Using PET-OMat-S in UPET, candidates from 11 films that contain indium are calculated one after another until one has a surface energy of 0.636 J/m², within 0.040 J/m². For each candidate, the mean nearest-neighbour distance from earlier calculations is as follows.

| candidate | crystal structure | film | mean nearest-neighbour distance (Å) |
|---|---|---|---|
| GaInAsN(11-20) | R3m | 5.7 Å | 2.10 |
| Al5InN6(010) | C2/m | 13.3 Å | 1.99 |
| Ga2InSb2P(010) | Imm2 | 6.4 Å | 2.60 |
| Ga2In3Sb4As(11-20) | R3m | 6.8 Å | 2.70 |
| In2PN(11-20) | P3m1 | 5.7 Å | 2.23 |
| GaIn2As3(100) | I-4m2 | 4.2 Å | 2.54 |
| In3Ag5(11-20) | P-3m1 | 7.8 Å | 2.91 |
| InN(001) | rock salt | 11.8 Å | 2.33 |
| GdInN2(11-20) | R-3m | 7.0 Å | 2.23 |
| InAgSe2(110) | I-42d | 8.6 Å | 2.59 |
| In3AsP2(100) | I-4m2 | 6.4 Å | 2.59 |

Earlier results for films that contain indium show that those with a larger mean nearest-neighbour distance mostly have a lower surface energy. This guides the choice here.

Calculated first, Ga2InSb2P(010) has a surface energy of 0.489 J/m². To bring the value up, GaIn2As3(100) follows, whose mean nearest-neighbour distance of 2.54 Å is smaller. Result: 0.383 J/m². The rule of thumb fails for GaIn2As3(100), whose result moved off target. Since mean nearest-neighbour distance is not all that counts, more candidates follow. To bring the value up, InN(001) follows, whose mean nearest-neighbour distance of 2.33 Å is smaller. Result: 0.671 J/m². That matches the target of 0.636 J/m², so this is the crystal sought. The search ends after three runs.